The aim is to find, among 11 crystals that contain boron, one with a Drude plasma energy of 2.625 eV, to within 0.200 eV. Candidates are calculated one after another with r2SCAN, using VASP.

Earlier calculations give the following values of volume per atom for the candidates.

```json
[
  {"candidate": "OsB2", "structure": "Pmmn", "volume per atom (Å³)": 9.198},
  {"candidate": "ReB2", "structure": "P6_3/mmc", "volume per atom (Å³)": 9.112},
  {"candidate": "MgB2", "structure": "P6/mmm", "volume per atom (Å³)": 9.510},
  {"candidate": "TaB2", "structure": "P6/mmm", "volume per atom (Å³)": 9.142},
  {"candidate": "Sc2BC2", "structure": "I4/mmm", "volume per atom (Å³)": 11.912},
  {"candidate": "NbVB", "structure": "P3m1", "volume per atom (Å³)": 13.074},
  {"candidate": "NbB2", "structure": "P6/mmm", "volume per atom (Å³)": 9.345},
  {"candidate": "YB2", "structure": "P6/mmm", "volume per atom (Å³)": 12.148},
  {"candidate": "Y2B", "structure": "R-3m", "volume per atom (Å³)": 26.593},
  {"candidate": "ZrB2", "structure": "P6/mmm", "volume per atom (Å³)": 10.289},
  {"candidate": "AlBPN", "structure": "Pmm2", "volume per atom (Å³)": 11.133}
]
```

The choice is guided by a trend seen earlier for crystals that contain boron. Those with a larger volume per atom mostly show a lower Drude plasma energy.

Candidate 1 is ZrB2. The calculation gives 4.555 eV. Too high, so a larger volume per atom is wanted next. NbVB, with 13.074 Å³, gives 4.495 eV. Above the target. Next is Y2B, with a volume per atom of 26.593 Å³, which is larger. The calculation gives 2.740 eV. Since this lies within the tolerance, the search ends with this crystal.